This problem asks for the pressure that brings the density of Mg5PbSe3S3 (Cm) to 3.780 g/cm³, within 0.040 g/cm³. Each run is an r2SCAN calculation in VASP 6.6.1. Only the settings 0, 2, 4 and 8 GPa are available for the runs.

The search begins at 0 GPa, where the result is 3.511 g/cm³. With the value too low, the choice of the next setting follows from physics: pressure raises the density. The run at 2 GPa gives 3.648 g/cm³. A straight line through the last two runs reaches the target at about 3.9 GPa. The nearest available setting is 4 GPa, which gives 3.772 g/cm³. This lies within the tolerance of the target value, and no further runs are needed.

The table below summarises every run described so far, arranged in the order of execution.

```
pressure (GPa)	density (g/cm³)
0	3.511
2	3.648
4	3.772
```